Finding the strain along [001] under uniaxial stress at which FeNi (P4/mmm) has the mean nearest-neighbour distance we want

Which strain along [001] under uniaxial stress brings the mean nearest-neighbour distance of FeNi (P4/mmm) to 2.509 Å? We accept anything within 0.001 Å. To find out, we run PET-OMat-S in UPET. Nothing between the listed points is computed. The available settings are -0.75, 0, +0.75 and +1.5 %.

At 0 %, the first run gives 2.503 Å. Too low. With only one point, the direction is unclear. A second run at +0.75 % gives 2.495 Å.

A linear estimate from the last two points puts the target near -0.56 %. We run at -0.75 %, the closest available setting. That gives 2.509 Å. This meets the target 2.509 Å within the tolerance. No more runs are needed.